We seek the thickness of a film with (11-20) faces for which the surface energy of TiMoN2 (P-6m2) equals 2.36 J/m² within 0.01 J/m². The calculations are done with PET-MAD-S 1.6 using UPET. Runs were possible only at the settings 4.3, 5.8, 7.2 and 8.7 Å.

At 7.2 Å, the calculation yields 2.34 J/m².

This undershoots the target. To learn which way to move, we try 8.7 Å. The result is 2.29 J/m².

The direction of the last step was wrong. A run at 5.8 Å, on the other side, yields 2.36 J/m².

This is close enough to the target value of 2.36 J/m². The search therefore ends.